Finding the strain along [0001] under uniaxial stress that gives MgZnO2 (P-6m2) the wanted maximum zone-centre phonon frequency without LO shift

Using PBEsol in VASP 6.6.1, we look for the strain along [0001] under uniaxial stress at which MgZnO2 (P-6m2) reaches a maximum zone-centre phonon frequency without LO shift of 519.69 cm⁻¹, allowing 1.00 cm⁻¹ either way. Only a fixed set of settings is available for runs, namely -0.8, 0, +0.8 and +1.6 %.

Our first run is at 0 %, with a result of 507.14 cm⁻¹.
The value is too low, but one run does not show the direction. We try -0.8 % next and get 500.45 cm⁻¹.
From a straight line through the last two points, the target should be at roughly +1.50 %. At +1.6 %, the nearest setting, we get 519.83 cm⁻¹.
This is close enough to the target of 519.69 cm⁻¹, which ends the search after three runs.